Which of the crystals with the Heusler structure reaches a given Debye temperature

Among 9 crystals with the Heusler structure, we look for one with a Debye temperature of 558.87 K within 20.00 K, calculating the Debye temperature with r2SCAN in VASP for one candidate at a time.

The mean atomic mass of each candidate is already known and appears in the following table.

| candidate | mean atomic mass (u) |
|---|---|
| Ni2AgGe | 74.5 |
| TiAlNi2 | 48.1 |
| VAlFe2 | 47.4 |
| LaTlHg2 | 186.1 |
| AlRu2Mo | 81.3 |
| V2CrFe | 52.4 |
| MgNi2Sn | 65.1 |
| NbAlFe2 | 57.9 |
| TaFe2W | 119.1 |

For crystals with the Heusler structure, earlier results link a higher mean atomic mass to a mostly lower Debye temperature, and the search relies on this link.

We begin with MgNi2Sn, which gives 369.24 K. The result is too low. A lower mean atomic mass points to VAlFe2, with 47.4 u, and the calculation gives 710.37 K. A straight line through the last two results puts the target at a mean atomic mass of about 55.3 u. Of the remaining candidates, NbAlFe2 comes closest, with 57.9 u, and gives 617.05 K. After three runs, the search ends without a match. The results so far and the rule that guides the search place the wanted crystal at a mean atomic mass between 57.9 u and 65.1 u, yet none of the untried candidates falls in this range. The closest result is that of NbAlFe2, at 617.05 K.